This section describes a search for the biaxial strain in the (0001) plane that brings the density of AlGaIn4Sb6 (P3m1) to 5.455 g/cm³, within 0.009 g/cm³. All runs use PET-MAD-S 1.6 in UPET 0.3.1. Runs can be carried out at -2.4, -1.6, -0.8 and 0 % only.

Starting at 0 %, the value obtained is 5.391 g/cm³. The present value is too low. As stretching a crystal usually lowers its density, the appropriate next setting is −1.6 %. The calculation at this setting gives 5.514 g/cm³. A straight line through the last two runs reaches the target at about −0.83 %. The nearest available setting is −0.8 %, which gives 5.452 g/cm³. This is sufficiently close to 5.455 g/cm³, and the search concludes at this point.